### Progress on screening crystals that contain titanium by longitudinal speed of sound

This search goes through 16 crystals that contain titanium looking for a longitudinal speed of sound of 8.285 km/s, within 0.200 km/s. We run PET-OMat-S in UPET 0.3.1 on one candidate at a time.

For each candidate, the volume per atom is known from calculations done before. The values are:

```
candidate          volume per atom (Å³)
Ti3Si3N8 (R3)                     11.31
TiNi6Si4 (P-6m2)                  11.99
TiSi2C3 (P3m1)                    11.43
TiTaVC3 (I4mm)                    10.23
TiCo2Sn (Heusler)                 14.08
Hf2TiNbO8 (Cmm2)                  12.12
TiSn3Se2S6 (C2)                   24.31
TiAl6W (P4/mmm)                   15.43
TiNb (Cmmm)                       17.68
HfTi5N6 (P2/m)                    10.00
Ti2VSi (P4/mmm)                   14.72
HfTi2N3 (C2/m)                    10.38
HfTi2W3N6 (P3m1)                  10.34
TiTaW5Mo (R3m)                    16.28
TiMnZnPb (Pmm2)                   17.88
ZrHf3Ti2N6 (Pm)                   11.13
```

In earlier results for crystals that contain titanium, those with a larger volume per atom have tended to show a lower longitudinal speed of sound, and we use that to choose the next candidate.

First up is Hf2TiNbO8, with a longitudinal speed of sound of 6.867 km/s.

To bring the value up to the target, we chose a crystal with a smaller volume per atom, namely HfTi5N6 at 10.00 Å³. The result is 8.173 km/s.

So this is the crystal we were looking for, and the search ends after two runs.